### The strain along [0001] under uniaxial stress at which K4CdP2 (R-3m) reaches a target volume per atom

To find where the volume per atom of K4CdP2 (R-3m) equals 35.33 Å³ within 0.03 Å³, we vary the strain along [0001] under uniaxial stress and calculate each setting with revPBE+D3(BJ) in GPAW 26.7.0. We compute this quantity only at 0, +1, +2 and +3 %.

We start at +1 % and obtain 35.11 Å³. Because stretching a crystal usually gives it more volume and the present value is too low, we choose +2 % as the next setting. It gives 35.33 Å³. The result meets the tolerance, and no further runs are needed.